**Matching a wanted density within a set of crystals of three elements**

Which of 12 crystals of three elements has a density of 5.92 g/cm³, within 0.20 g/cm³? We calculate the density for one candidate at a time, with PBE in Quantum ESPRESSO. The mean atomic mass is already known for every candidate. The table lists it.

```
candidate,mean atomic mass (u)
NbMo5N6 (P-3m1),55
ZnCdO2 (P-4m2),52
TiNbP2 (Imm2),51
MgCoO2 (P3m1),29
AgNO3 (R3m),34
Pd6Si2Ge (P-6),85
IrRu3O8 (P2/m),52
NiRh2Sn (Heusler),96
NaCu4S4 (P-3m1),45
In3Ag3Sb2 (Pmm2),114
Sr2BrN (R-3m),67
V2CN (R-3m),32
```

Earlier results hold a useful hint for crystals of three elements. Those with a higher mean atomic mass tend to have a higher density. So the mean atomic mass guides the search.

The first candidate is NiRh2Sn. Its density comes out as 10.71 g/cm³. This lies above the target. So we move to a lower mean atomic mass. NaCu4S4 has 45 u and gives 4.35 g/cm³. A linear estimate through the two most recent results gives a mean atomic mass of about 58 u. Of the candidates still available, NbMo5N6 lies nearest at 55 u, and its result is 8.93 g/cm³. The straight line through the last two results reaches the target at a mean atomic mass of about 48 u, and TiNbP2 (51 u) is closest among those left. It gives 5.33 g/cm³. The result is too low. A crystal with a higher mean atomic mass should help. We choose ZnCdO2, at 52 u, and get 6.01 g/cm³. It is within the tolerance, so the search ends with this crystal.